Question: at which biaxial strain in the (100) plane does the volume per atom of ZrHfNb2N4 (Pmmm) reach 11.432 Å³, within 0.010 Å³? Calculations with PBE in Quantum ESPRESSO answer it. Calculations can be done at 0, +0.75, +1.5 and +2.25 % and at no other settings.

The first run, at +2.25 %, gives 11.641 Å³. The current result is too high. This points to +0.75 %, because stretching a crystal usually gives it more volume, and the run at +0.75 % gives 11.436 Å³. With this result inside the tolerance, the search is complete.